Hf5CN4 (R-3m): finding the strain along [0001] under uniaxial stress that gives the wanted volume per atom

For Hf5CN4 (R-3m), which strain along [0001] under uniaxial stress gives a volume per atom of 11.960 Å³? A result within 0.009 Å³ counts. We find out with SevenNet-l3i5 in SevenNet. Only a fixed set of settings can be run: -2, -1, 0, +1 and +2 %.

At 0 %, the first run gives 11.863 Å³.

The last value was too low. Since stretching a crystal usually gives it more volume, the right move is toward +2 %. The result there is 11.956 Å³. That is within the tolerance, so the search stops here.